Screening films that contain cadmium for a given ionisation energy

Which of 11 films that contain cadmium has an ionisation energy of 4.6 eV, within 0.1 eV? The ionisation energy is calculated with PBEsol in the unnamed plane-wave code, one candidate at a time. The mean nearest-neighbour distance of each candidate is known from earlier calculations. The values are listed below.

```
candidate          crystal structure    film  mean nearest-neighbour distance (Å)
CdSiBi2(110)                   I-42d   4.6 Å                               2.6533
BaCd2As2(10-11)                P-3m1  10.4 Å                               2.7657
MgCdSeS(11-20)                  P3m1   6.3 Å                               2.4530
Zn2CdTe3(100)                  I-4m2   4.4 Å                               2.5923
CdO(10-10)                  wurtzite  15.7 Å                               2.1464
CdHg2Se2S(100)                Cmc2_1  19.2 Å                               2.5631
CdHgTeSe(11-20)                  R3m   8.9 Å                               2.6392
CdHg4S5(11-20)                   R3m   6.2 Å                               2.4787
Cd3Hg2SeS4(100)                I-4m2   4.2 Å                               2.4610
Mg2ZnCd2S5(100)                 Imm2   4.0 Å                               2.3491
Zn2Cd2TeS3(11-20)               P3m1   8.1 Å                               2.3792
```

Earlier work on films that contain cadmium shows a trend. A larger mean nearest-neighbour distance mostly comes with a lower ionisation energy. The next candidate is chosen with this in mind.

The first candidate is CdHg4S5(11-20). Its ionisation energy comes out at 5.6 eV. The value exceeds the target. A larger mean nearest-neighbour distance is called for. BaCd2As2(10-11) has 2.7657 Å and gives 4.4 eV. From the last two results, a linear estimate gives a mean nearest-neighbour distance of about 2.7179 Å. Among the remaining crystals, CdSiBi2(110) is nearest, at 2.6533 Å. The calculation gives 4.6 eV. This is the crystal that was sought.